Which pressure yields the wanted maximum zone-centre phonon frequency without LO shift in TeO3 (R-3c)

Which pressure gives TeO3 (R-3c) a maximum zone-centre phonon frequency without LO shift of 809.35 cm⁻¹? A deviation of up to 3.00 cm⁻¹ is accepted. The maximum zone-centre phonon frequency without LO shift is calculated with PBE in VASP 6.6.1. Only 0, 5, 10 and 15 GPa are open to calculation.

The first run, at 0 GPa, gives 764.18 cm⁻¹. The value from the first run is too low. That run used an extreme setting, so every remaining setting lies on one side. We try 5 GPa next and get 789.10 cm⁻¹. A linear estimate from the last two points gives about 9.1 GPa. We run the closest available setting, 10 GPa, and get 810.33 cm⁻¹. This meets the target, 809.35 cm⁻¹, within the tolerance. The search took three runs.

The table lists all runs in the order they were made.

| pressure (GPa) | max. phonon at Γ, no LO shift (cm⁻¹) |
|---|---|
| 0 | 764.18 |
| 5 | 789.10 |
| 10 | 810.33 |